At which biaxial strain in the (100) plane does the volume per atom of Si (Cmcm) come to 21.260 Å³, within 0.080 Å³? This question is addressed by SevenNet-0 calculations performed with SevenNet. No settings other than -3, -1.5, 0, +1.5 and +3 % were included in the calculations.

The search begins at 0 %, where the value is 22.014 Å³.

The result to date is too high. It is established that stretching a crystal usually gives it more volume, so the search continues with -3 %, for which a value of 21.278 Å³ is obtained.

The result agrees with 21.260 Å³ to within the tolerance, so the search ends here, after two runs in total.